The question is which of 12 crystals that contain oxygen has a density of 9.429 g/cm³, within 0.100 g/cm³. It is answered by calculating the density of the candidates one by one, with PBEsol in VASP. The mean atomic mass of each candidate is already known and is listed in the following table.

| candidate | structure | mean atomic mass (u) |
|---|---|---|
| ZrTaPb2O6 | P4/mmm | 78 |
| ZrTi2Pb3O9 | Cmmm | 64 |
| SrSnO3 | I4/mcm | 51 |
| PbTiO3 | P6_3/mmc | 61 |
| Mg2Sn3O5 | R3m | 48 |
| Zr4Zn3SnO12 | Im-3 | 44 |
| LaIn4Bi3O12 | Pm | 71 |
| CsLiBi2O6 | R3 | 65 |
| TeO3 | Pnma | 44 |
| CaMg5W2O12 | P-1 | 36 |
| TiO2 | P2_1/c | 27 |
| HfGe3O8 | P2 | 44 |

From earlier results it is known that, for crystals that contain oxygen, the density is mostly higher when the mean atomic mass is higher. This rule, which is limited to crystals that contain oxygen, is followed here.

A value of 8.221 g/cm³ is obtained for ZrTi2Pb3O9, the first candidate. The value is too low. The next candidate is therefore ZrTaPb2O6, whose mean atomic mass of 78 u is higher, and 9.461 g/cm³ is found for it. This result lies within the tolerance, and the search among the crystals is stopped here after two runs.